The aim is to find the strain along [001] under uniaxial stress at which CdPbS2 (Cm) has a volume per atom of 23.766 Å³, to within 0.010 Å³. The runs use PBE in Quantum ESPRESSO. The settings available for the runs are -2.25, -1.5, -0.75 and 0 %, and no others.

First setting: 0 %. Result: 23.793 Å³. The current value is too high. From physics, stretching a crystal usually gives it more volume. That points us to -1.5 %, and the run gives 23.676 Å³. Between -1.5 % and 0 % the value crosses the target, so we place the next run at -0.75 %. The result is 23.736 Å³. We end the search without a match. The neighbouring settings -0.75 % and 0 % bracket the target of 23.766 Å³, yet both miss the tolerance. 0 % comes closest, giving 23.793 Å³, and a linear estimate puts the target at about -0.36 %.